Density of states near the Fermi level of ThRu3Si2 (P6/mmm) versus biaxial strain in the (11-20) plane: search for a target value

The aim is to find the biaxial strain in the (11-20) plane at which the density of states near the Fermi level of ThRu3Si2 (P6/mmm) reaches 0.644 states/eV per atom, within 0.007 states/eV per atom. Calculations with r2SCAN in VASP 6.6.1 are used. Only the settings 0, +1, +2 and +3 % are accessible to the calculations.

The first run, at 0 %, gives 0.544 states/eV per atom. With the value of the first run too low at the extreme setting, the search can proceed in one direction only. It continues with +1 %, giving 0.589 states/eV per atom. Fitting a straight line to the last two runs puts the target near +2.2 %. At +2 %, the nearest available setting, the result is 0.642 states/eV per atom. The result meets the target of 0.644 states/eV per atom within tolerance, so the search stops here, after three runs.

The table lists every run above in the order carried out.

```
strain (%)  DOS within 0.2 eV of the Fermi level (states/eV per atom)
0                                                               0.544
1                                                               0.589
2                                                               0.642
```